At which volume per atom does the pressure of RuS (zinc blende) reach -1.0 GPa, within 0.6 GPa? This is determined by calculations with PBE in the unnamed code. No settings other than 16.618, 16.883, 17.587, 17.938, 18.29, 18.818, 19.345 and 20.709 Å³ were considered in the calculations.

The search is started at 16.883 Å³, where 6.6 GPa is obtained. The next run used 18.29 Å³, which gave -5.3 GPa. This setting was chosen on the side indicated by physics, since a smaller volume means a higher pressure and the preceding value was too high. By a linear estimate from the last two runs, the target lies at about 17.78 Å³. The run is made at the nearest available setting, 17.938 Å³, and gives -2.8 GPa. The last two runs, joined by a straight line, place the target at about 17.68 Å³. At 17.587 Å³, the nearest setting available, 0.0 GPa is obtained. No setting met the tolerance. The target -1.0 GPa lies between the results for the neighbouring settings 17.587 Å³ and 17.938 Å³, but neither result falls within the tolerance. The closest result, 0.0 GPa, was obtained with 17.587 Å³. A linear interpolation between the two results reaches the target at about 17.71 Å³.